At which strain along [1-100] under uniaxial stress does MoP (WC type) reach a transverse strain of 0.18 %, within 0.04 %? We answer that by running PBEsol calculations in the unnamed code. The runs are limited to -1.5, -0.75, +0.75 and +1.5 %, with nothing in between.

The first run, at −1.5 %, gives 0.38 %. We know that a crystal that is stretched in one direction usually shrinks across it. With the current value too high, the sensible next step is −0.75 %, and that gives 0.19 %. That lands inside the tolerance around the target of 0.18 %, so we stop.